## Finding the share of Ni replaced by Pt that gives Al5CoNi3Ru (Amm2) the wanted volume per atom

Using PET-OMat-S in UPET 0.3.1, I search for the share of Ni replaced by Pt at which the volume per atom of Al5CoNi3Ru (Amm2) equals 12.832 Å³, within 0.080 Å³. I can only run the calculation at the following settings: 0, 33.3, 66.7 and 100 %.

I begin at 100 %, which gives 13.840 Å³. Since I began at an extreme setting and the value was too high, every remaining candidate lies on one side of it. I therefore move to 66.7 % and obtain 13.344 Å³. If I draw a straight line through the last two results, it meets the target near 32 %. I run the closest available setting, 33.3 %, and obtain 12.830 Å³. At 33.3 % the value is 12.830 Å³, which meets the target of 12.832 Å³. This took three runs.